This section looks for the biaxial strain in the (001) plane at which the volume per atom of GaAl3N4 (P-43m) comes to 10.53 Å³ (to within 0.02 Å³). The calculations use WC in Quantum ESPRESSO. Calculations can be run only at the following settings: -2, -1, 0, +1 and +2 %.

The search starts at 0 %. The result there is 10.75 Å³.

As things stand the result is too high. We know that stretching a crystal usually gives it more volume, and this points towards −1 %. That setting gives 10.65 Å³.

A linear estimate from the last two runs puts the target at roughly −2.2 %. We therefore run at −2 %, the closest available setting, and obtain 10.54 Å³.

The result falls within the tolerance, so no further runs are needed. In all, three runs were made.